The question is at which pressure the density of Zr3HfO8 (P4/mmm) equals 7.469 g/cm³, to within 0.008 g/cm³. It is answered by r2SCAN+SOC calculations carried out in the unnamed plane-wave code. Runs are available only at the following settings: 0, 1.5, 3, 4.5 and 6 GPa.

Run 1, at 0 GPa: 7.344 g/cm³.

Because pressure raises the density, and the value obtained so far is too low, the search moves to 3 GPa. This run gives 7.427 g/cm³.

From a linear estimate the target lies at about 4.5 GPa. At 4.5 GPa, the nearest available setting, the value is 7.467 g/cm³.

The search is terminated: the tolerance is satisfied after three runs.

The table records each run in the sequence in which it was performed.

| pressure (GPa) | density (g/cm³) |
|---|---|
| 0 | 7.344 |
| 3 | 7.427 |
| 4.5 | 7.467 |